## Finding the right biaxial strain in the (0001) plane for a chosen strain normal to the plane in Sc2AlBiO6 (R3)

We want the biaxial strain in the (0001) plane at which Sc2AlBiO6 (R3) has a strain normal to the plane of -0.933 %, to within 0.200 %, and we find it with PBEsol calculations in GPAW 26.7.0. The possible settings are -2, -1, +1 and +2 %. Runs at other values are not an option.

To begin with, a run at +2 % gives -1.770 %. Physics gives a clear hint here, since a crystal that is stretched in a plane usually gets thinner across it. As the value so far is too low, the next step is -1 %, which yields 0.922 %. On a straight line through the last two points, the target sits at about +1.1 %. The closest setting available is +1 %, with a result of -0.913 %. With this result inside the tolerance, the search is complete after three runs.